# A volume per atom to order: picking from crystals of space group Cmce

One by one, 12 crystals of space group Cmce can be calculated with SevenNet-0 in SevenNet. The question is which of them has a volume per atom of 29.882 Å³, within 0.700 Å³.

We already have the mean atomic mass of each crystal, as listed here.

```
candidate  mean atomic mass (u)
LaTeO                     94.17
LaSO                      62.32
CoSi2                     38.37
Ag2Te                    114.45
Ca2RuO4                   35.03
NiGe2                     67.98
YTeO                      77.50
YBi2                     168.96
CoGe2                     68.06
MgHfO3                    50.16
YPb2                     167.77
YSn2                     108.78
```

Earlier results for crystals of space group Cmce show that those with a higher mean atomic mass mostly have a larger volume per atom. This guides the choice of the next candidate.

We begin with NiGe2. Its volume per atom comes out as 15.291 Å³. The result lies below the target. We move to a crystal with a higher mean atomic mass, YPb2 (167.77 u), and get 29.675 Å³. That matches the target of 29.882 Å³ within the tolerance, so the search ends with this crystal.